This entry searches 13 crystals of space group P3m1 for one whose Young's modulus is 41.9 GPa to within 7.0 GPa. Candidates are calculated one after another with GFN1-xTB, using tblite 0.8.0. Earlier calculations have already provided the volume per atom of every candidate, summarised in the table that follows.

```
candidate  volume per atom (Å³)
Ge7Sn                    25.211
Al8As7P                  21.599
In4AsP3                  26.956
Ge5PbC6                  13.129
AlGa2As3                 23.209
HfV5CN5                   8.769
Ga3AlAs4                 23.414
HfSi4C5                  12.276
W2Mo2SeS7                17.495
AlGa3SbP3                23.358
GaInAs2                  25.218
Si4GeC5                  11.480
Al8AsP7                  21.453
```

Among crystals of space group P3m1, a larger volume per atom has generally gone together with a lower Young's modulus in earlier results, which helps to decide which candidate to try.

The search opens with AlGa2As3, for which the result is 72.7 GPa.

As the result is too high, the search moves to a larger volume per atom and takes GaInAs2 (25.218 Å³), which comes out at 46.6 GPa.

The result lies within the allowed deviation from the target, and this crystal ends the search.